The strain along [010] under uniaxial stress at which SnPb5Se2S4 (C2/m) reaches a target density

We look for the strain along [010] under uniaxial stress at which the density of SnPb5Se2S4 (C2/m) reaches 7.27 g/cm³ within 0.01 g/cm³, and answer this with PBE calculations in CP2K 2026.2. Calculations are possible at -3, -1.5, 0, +1.5 and +3 % and at no intermediate or further settings.

The search begins at −1.5 %, where the result is 7.23 g/cm³. The value so far is too low. Since stretching a crystal usually lowers its density, the next run moves to −3 %, which gives 7.27 g/cm³. With this value inside the tolerance, no further run is needed.